**Pressure needed for a given lattice parameter a in ZnAg6Sn (Pmm2)**

Calculations with PET-MAD-S 1.6, run in UPET 0.3.1, were used to find the pressure that brings the lattice parameter a of ZnAg6Sn (Pmm2) to 4.5974 Å, allowing a deviation of 0.0070 Å. For this question the available runs cover 0, 2.5, 5 and 10 GPa only.

The opening run is made at 0 GPa and comes out at 4.7424 Å. Given that pressure usually shortens the lattice parameters, a result that is too high calls for a move toward 5 GPa. The run there gives 4.6595 Å. A linear estimate from the last two results puts the target near 8.7 GPa, so the next run is at 10 GPa, the closest setting available, and gives 4.5976 Å. The value is close enough to the target of 4.5974 Å, which ends the search after three runs.

The runs described above are listed in the table below in the order in which they were made.

| pressure (GPa) | a (Å) |
|---|---|
| 0 | 4.7424 |
| 5 | 4.6595 |
| 10 | 4.5976 |